For WMoTe2Se2 (P-6m2), the biaxial strain in the (0001) plane is sought at which the band gap equals 0.330 eV within a tolerance of 0.008 eV. The calculations use LDA (VWN) in FLEUR. The structures used here are those obtained earlier by relaxation with r2SCAN+D3(BJ). At settings other than -0.5, 0, +0.5 and +1 %, no runs could be done.

The first run, at 0 %, gives 0.432 eV.

The result exceeds the target, and one run alone does not show which way the setting should change. A second run at +0.5 % gives 0.381 eV.

By a linear estimate based on the last two runs, the target lies at about +1.00 %. The next run is therefore at +1 %, with the result 0.332 eV.

Since this value satisfies the tolerance, the search terminates after three runs.